Elastic constant C44 across crystals that contain vanadium: finding a suitable candidate

Among 13 crystals that contain vanadium, we want the one whose elastic constant C44 lies within 4.0 GPa of 74.8 GPa. We calculate the elastic constant C44 for one candidate at a time with MACE-MPA-0, using MACE 0.3.16. The volumes per atom of the candidates, known from earlier calculations, are as follows:

| candidate | volume per atom (Å³) |
|---|---|
| V7Ru (I4/mmm) | 13.5 |
| Ti4VN5 (R-3m) | 9.3 |
| NbVO4 (P-42_1m) | 11.7 |
| ZrTi3VN5 (I4mm) | 10.1 |
| Cs4VBiCl12 (R-3m) | 36.1 |
| NbVC2 (P4/mmm) | 10.3 |
| NbVC (P4/nmm) | 12.3 |
| VAl3O6 (R3) | 9.2 |
| V6AuSi (Pm-3) | 13.7 |
| VPt3 (Cu3Au type) | 15.1 |
| NbVSiC (R3m) | 13.1 |
| VSi4C5 (R3m) | 10.8 |
| TiVC (P3m1) | 11.9 |

We rely on a trend seen earlier for crystals that contain vanadium: where the volume per atom is larger, the elastic constant C44 is mostly lower. This helps decide which candidate comes next. Run 1: TiVC, giving 45.5 GPa. That is below the target, so the next candidate should have a smaller volume per atom: VAl3O6, whose volume per atom is 9.2 Å³. It gives 102.6 GPa. According to a straight line through the two most recent results, the target corresponds to a volume per atom of about 10.5 Å³. The candidate closest to this value is NbVC2, with 10.3 Å³, and it produces 142.6 GPa. The result for NbVC2 moved away from the target, against the rule of thumb, so volume per atom is not all that counts. The search continues. Since the value is too high, the next choice is NbVO4, whose volume per atom of 11.7 Å³ is larger. It yields 74.1 GPa. That result is within the tolerance, so this crystal is the one sought.